# Searching among sheets that contain hydrogen for a crystal with a set electron affinity

Among 10 sheets that contain hydrogen, I look for one whose electron affinity is 0.91 eV within 0.05 eV. Each candidate gets its own HSE06@PBE calculation in GPAW 26.7.0. For the structures, I used the result of a relaxation with r2SCAN+D3(BJ) done before these runs.

For each candidate, the band gap from earlier calculations is:

```
candidate          form  band gap (eV)
MgCdH4O4       2 layers          4.101
Mg2H2O3        2 layers          4.310
LiHO       single layer          5.618
CaH2O2         2 layers          5.373
CdH2O2         3 layers          3.517
ZnH2O2         3 layers          4.222
ZnCdH4O4       2 layers          3.830
AlHO2      single layer          5.875
SnH4N2F2       2 layers          4.813
SiH        single layer          2.923
```

In earlier results for sheets that contain hydrogen, the electron affinity mostly went down when the band gap went up. This guides the search.

For SiH, the first candidate, the electron affinity comes out as 2.59 eV.

The result is above the target. Next is LiHO, with a larger band gap of 5.618 eV, which gives 0.95 eV.

That matches the target of 0.91 eV within the tolerance, and I stop after two runs.